### Screening lead-doped crystals by change in volume per atom

We are looking for a crystal among 10 lead-doped crystals whose change in volume per atom is 1.2 %, give or take 0.1 %. Each candidate is calculated separately with LDA in the unnamed code. From earlier calculations we already know the distance to the site's neighbours of every candidate. The values are collected here:

| candidate | crystal structure | defect | mean distance to neighbours (Å) |
|---|---|---|---|
| MnGaCo2 | Heusler | Pb-doped, cell of 32 atoms | 2.530 |
| In2AsP | P3m1 | Pb-doped, cell of 36 atoms | 2.713 |
| Zr2NbMoN4 | Pmm2 | Pb-doped, cell of 32 atoms | 2.459 |
| BaTiO3 | Amm2 | Pb-doped, cell of 40 atoms | 2.788 |
| Zr3HfTiN5 | R3m | Pb-doped, cell of 40 atoms | 2.412 |
| Sc2InN3 | P-3m1 | Pb-doped, +3% biaxial strain in the (0001) plane, cell of 24 atoms | 2.400 |
| Ni4Si3Ge | Pm | Pb-doped, cell of 32 atoms | 2.594 |
| KCoO2 | P4/nmm | Pb-doped, cell of 32 atoms | 2.065 |
| Nb3In | Pm-3n | Pb-doped, cell of 32 atoms | 2.943 |
| InN | wurtzite | Pb-doped, cell of 36 atoms | 2.200 |

The choice is guided by what earlier results show for lead-doped crystals: where the distance to the site's neighbours is larger, the change in volume per atom is mostly smaller.

1. For Pb-doped MnGaCo2, the first crystal we try, the result is 2.7 %.
2. Since the result is too high, the next candidate should have a larger distance to the site's neighbours. We take Pb-doped BaTiO3 (2.788 Å) and get −0.3 %.
3. Fitting a straight line to the last two results gives a distance to the site's neighbours of about 2.659 Å. The best match left is Pb-doped In2AsP (2.713 Å), which comes out at 1.2 %.

Its value is close enough to 1.2 %, which makes it the crystal we wanted. The search took three runs.